Calculations with PBEsol in VASP are carried out on 12 crystals of space group Pmm2, one at a time, to find one with a mean nearest-neighbour distance of 2.06 Å, within 0.03 Å.

For all candidates, the mean atomic mass is available in advance. The values are as follows.

```json
[
  {"candidate": "FeCoPd", "mean atomic mass (u)": 74},
  {"candidate": "AuSn2BiO6", "mean atomic mass (u)": 74},
  {"candidate": "Ni6CuAu5", "mean atomic mass (u)": 117},
  {"candidate": "ScTi2AuO6", "mean atomic mass (u)": 43},
  {"candidate": "B3AsP2", "mean atomic mass (u)": 28},
  {"candidate": "ZrHf3S8", "mean atomic mass (u)": 74},
  {"candidate": "SiGeSnPb", "mean atomic mass (u)": 107},
  {"candidate": "Zr2AlAuO6", "mean atomic mass (u)": 50},
  {"candidate": "Ga2In3Pt3", "mean atomic mass (u)": 134},
  {"candidate": "Ca2ScTaO6", "mean atomic mass (u)": 40},
  {"candidate": "NbSn2BiO6", "mean atomic mass (u)": 64},
  {"candidate": "Zr2TaVSi4", "mean atomic mass (u)": 66}
]
```

For crystals of space group Pmm2, previous results indicate that the mean nearest-neighbour distance is mostly larger where the mean atomic mass is higher. The next candidate is chosen on this basis. The search begins with Zr2TaVSi4. Its mean nearest-neighbour distance is calculated to be 2.63 Å. Since the result exceeds the target, the next candidate should have a lower mean atomic mass. B3AsP2, at 28 u, is selected and yields 1.97 Å. The straight line through the two latest results reaches the target at a mean atomic mass near 33 u. Ca2ScTaO6, whose mean atomic mass of 40 u is the closest among those left, gives 2.02 Å. From the last two results, a linear estimate indicates a mean atomic mass of approximately 50 u. The next candidate is therefore Zr2AlAuO6 (50 u), with the result 1.90 Å. The outcome for Zr2AlAuO6 runs against the rule of thumb, as it moves away from the target. The mean atomic mass is therefore not a complete guide, and further candidates are considered. As the result is too low, a candidate with a higher mean atomic mass is taken next. For NbSn2BiO6 (64 u), the calculation gives 2.06 Å. This crystal meets the criterion, and no further candidates need to be examined.